On the pressure required for a specified density in LaAlO3 (R-3c)

For LaAlO3 (R-3c), the pressure is to be found at which the density equals 7.0 g/cm³ within 0.1 g/cm³. To this end, a series of calculations is performed in VASP 6.6.1 with PBEsol. Runs were possible at 0, 3, 6 and 12 GPa only, and the discussion below is confined to these settings.

At 0 GPa, the initial calculation yields a value of 6.6 g/cm³. At 3 GPa, the calculation gives 6.7 g/cm³. This setting was selected because the preceding value was too low and because pressure raises the density. A linear estimate based on the last two runs places the target near 12.0 GPa. The closest setting that can be used is 12 GPa, and there the result is 7.0 g/cm³. As this value is within the tolerance of the target, the search is concluded, having required three runs in total.